I searched for the biaxial strain in the (110) plane that gives Ba2ZrTiO6 (P4/mmm) a mean nearest-neighbour distance of 2.1702 Å, accepting a deviation of 0.0010 Å. All runs used rigid-ion Morse with LAMMPS. Runs are possible at -2.4, -1.6, -0.8 and 0 % and at no other settings.

At 0 %, the calculation gives 2.1785 Å. Because stretching a crystal usually moves its atoms apart, and the current value is too high, the appropriate next step is -0.8 %. The run there gives 2.1706 Å. That is close enough to the target of 2.1702 Å, and the search concludes after two runs.